Which of 8 crystals that contain tungsten has a formation energy of 0.150 eV/atom, within 0.020 eV/atom? I calculate the formation energy with PBE in GPAW 26.7.0, one candidate at a time.

Earlier calculations provide the mean nearest-neighbour distance for each candidate, as follows.

| candidate | mean nearest-neighbour distance (Å) |
|---|---|
| Zr3Co2WSi3 (Amm2) | 2.524 |
| ZrTiW2Si4 (Pm) | 2.532 |
| FeWB8 (C2/m) | 1.812 |
| Ni4WMo3 (P-6m2) | 2.650 |
| WMoSi4 (P4/mmm) | 2.611 |
| TaRuW (P3m1) | 2.741 |
| Ti2PtWSi4 (Pm) | 2.489 |
| W2MoSi5Ge (P1) | 2.573 |

My choice was guided by earlier results for crystals that contain tungsten. In these, a larger mean nearest-neighbour distance mostly comes with a higher formation energy.

For W2MoSi5Ge, the first candidate, I get -0.251 eV/atom. To bring the value up, I pick TaRuW, with a larger mean nearest-neighbour distance (2.741 Å), and get 0.150 eV/atom. So this crystal is the one I was looking for, found after two runs.